We looked for a crystal among 13 crystals of space group Pmm2 whose density is 5.4 g/cm³, with a tolerance of 0.1 g/cm³. Each candidate was calculated in turn with PBE in VASP 6.6.1. The table below lists the mean atomic mass of each candidate, which we already know.

```
candidate    mean atomic mass (u)
BaSrHfPbO6                   70.7
BaHf2PbO6                    79.8
CaHfSnPbO6                   64.0
V3Cr3Ga2                     56.0
InCu6Sn                      76.9
Cd8Te3Se3S2                  98.9
HfTi3O8                      37.5
YSc3Ga2N6                    37.3
In2B2SbAs2P                  69.2
Cd2Hg2SeS3                  100.1
Cd3Ag3Sn2                   112.3
Zr2TeN                       81.0
Fe2CoPt3Rh2                 120.2
```

Among crystals of space group Pmm2, earlier results show that a higher density is mostly found where the mean atomic mass is higher. This guided our choice.

1. The first candidate is BaSrHfPbO6, and its density comes out as 7.7 g/cm³.
2. The result is too high. YSc3Ga2N6, with a mean atomic mass of 37.3 u, is a candidate with a lower mean atomic mass, and it gives 5.3 g/cm³.

This crystal fits the target of 5.4 g/cm³, and the search ends after two runs.